There are 11 films with (100) faces to choose from. We look for one with a band gap of 1.542 eV, within 0.100 eV, calculating one candidate at a time with PBEsol in Quantum ESPRESSO. Earlier calculations give the mean nearest-neighbour distance of every candidate. These values are collected in the following table.

```
candidate       crystal structure    film  mean nearest-neighbour distance (Å)
ZnCdO2(100)                Pmn2_1   6.8 Å                                1.963
Cd2TeSe(100)               P4/nmm   8.3 Å                                2.629
Zn5TeS4(100)                I-4m2   5.9 Å                                2.309
HfTiO4(100)                  C2/m  15.1 Å                                1.941
NbGaO4(100)                  C2/m  17.9 Å                                1.890
LaPd2Sb2(100)              P4/nmm   7.0 Å                                2.740
YVO4(100)                I4_1/amd   7.1 Å                                1.788
NbPd3(100)                 I4/mmm   5.8 Å                                2.682
CoSbS(100)                 Pmn2_1   5.4 Å                                2.201
Al2BSbAs2(100)               Imm2   3.9 Å                                2.186
Hf6CN5(100)                  C2/m  20.3 Å                                2.218
```

Among films with (100) faces, a larger mean nearest-neighbour distance has in earlier results mostly gone together with a smaller band gap. The search draws on this tendency.

A first calculation for Cd2TeSe(100) gives a band gap of 0.831 eV.

Since the value is too low, the next candidate should have a smaller mean nearest-neighbour distance. For Zn5TeS4(100) (2.309 Å), the result is 1.270 eV.

The last two results define a straight line. It reaches the target at a mean nearest-neighbour distance of roughly 2.111 Å, so Al2BSbAs2(100), at 2.186 Å, is next. Its value is 1.540 eV.

The tolerance is satisfied. The search ends with this crystal.